The task is to find which of 10 crystals of space group Cccm has a volume per atom of 8.1 Å³, within 0.8 Å³. The volume per atom is calculated for one candidate at a time with PBE in VASP.

The mean atomic mass of each candidate, known beforehand, is given in the table below.

```
candidate	mean atomic mass (u)
CuO	40
SnTe	123
Ge	73
AlFe	41
TaH	91
AgO	62
ZrF	55
Si2Sb	59
B	11
ZrH	46
```

The choice is guided by a trend seen in earlier results for crystals of space group Cccm: where the mean atomic mass is higher, the volume per atom is mostly larger as well.

First, ZrF was calculated, giving 16.2 Å³.

Too high. Following the rule of thumb, AlFe was chosen next for its lower mean atomic mass of 41 u, and it gave 13.5 Å³.

Drawing a straight line through the previous two results pointed to a mean atomic mass of about 13 u. Among those left, B (11 u) was closest. Its result was 8.0 Å³.

This identifies the crystal in question, and no further candidates were examined.